This workflow looks for the biaxial strain in the (001) plane that brings the mean nearest-neighbour distance of Sr2HfRuO6 (P4/mbm) to 2.1311 Å, allowing a deviation of 0.0020 Å, and answers the question with PET-MAD-S 1.6 calculations in UPET. The available settings are -2, -1, 0, +1 and +2 %, and runs at any other setting are not possible.

A first calculation at 0 % yields 2.1271 Å. The value obtained so far is too low. Because stretching a crystal usually moves its atoms apart, the search moves to +1 %, which gives 2.1368 Å. Between 0 % and +1 %, two neighbouring settings, the result crosses the target of 2.1311 Å, although neither run lands within the tolerance. The workflow reports 0 % as the closest, with 2.1271 Å, and notes that interpolating linearly between the two results gives about +0.4 %.